The question here is which of 8 crystals that contain oxygen has a volume per atom of 12.592 Å³, within 0.400 Å³. We calculate the volume per atom for one candidate at a time with PBE in VASP 6.6.1. We already have the mean atomic mass for each candidate, so we list it here:

```
candidate           mean atomic mass (u)
BaHfFe2O6 (R3)                     52.35
ZnNiC2O6 (R-3)                     24.41
Sr2MnSnO6 (P4/mmm)                 44.49
Ce2SO2 (P-3m1)                     68.86
Ca4Bi2O (I4/mmm)                   84.90
HfSi3O8 (C2/m)                     32.56
MnBiSO2 (P4mm)                     65.60
CaZrAl2O6 (P4/mmm)                 28.13
```

Among crystals that contain oxygen, a higher mean atomic mass has mostly gone together with a larger volume per atom in earlier results, which helps guide the choice here.

Our first calculation is for Ca4Bi2O. The result is 26.973 Å³. Too high, so the next candidate should have a lower mean atomic mass. We take HfSi3O8 (32.56 u) and get 9.117 Å³. A linear estimate from the last two results points to a mean atomic mass of roughly 42.75 u. The closest remaining candidate is Sr2MnSnO6, at 44.49 u, which gives 12.679 Å³. The result falls inside the tolerance, so this crystal is the one we were after.